We ask at which share of P replaced by Sb the density of GaInP2 (R3m) reaches 4.65 g/cm³, within 0.05 g/cm³, and answer with PBE calculations in CP2K. Runs are available at 0, 25, 50, 75 and 100 % and at no other setting.

The search begins at 0 %, which gives 4.30 g/cm³. With the first run at an end setting already too low, the search continues in the one direction left open. It tries 25 % and obtains 4.64 g/cm³. That meets the target of 4.65 g/cm³ within the tolerance, and the search stops after two runs.